From a set of 9 crystals of space group P-3m1, a crystal with a volume per atom of 20.701 Å³ is sought, with a tolerance of 0.300 Å³. The volume per atom is computed for one candidate at a time using r2SCAN in VASP 6.6.1.

The following table lists the candidates and their known mean atomic mass.

| candidate | mean atomic mass (u) |
|---|---|
| La2SeO2 | 78 |
| Sb2O3 | 58 |
| RbKZrF6 | 37 |
| K3Mg2CdF9 | 30 |
| Cu5Au3Sb8 | 118 |
| ScInN2 | 47 |
| Hf2AlW2C3 | 98 |
| Pb3Te2Se | 159 |
| MgZn2Se2S | 58 |

Among crystals of space group P-3m1, a higher mean atomic mass has mostly been found together with a larger volume per atom in earlier results, and the search is directed accordingly.

The first calculation is carried out for Pb3Te2Se and yields a volume per atom of 32.972 Å³. The target has been exceeded, which calls for a lower mean atomic mass. The next candidate is La2SeO2, with 78 u, and the result is 20.751 Å³. This crystal is therefore the one sought, and the search ends after two runs.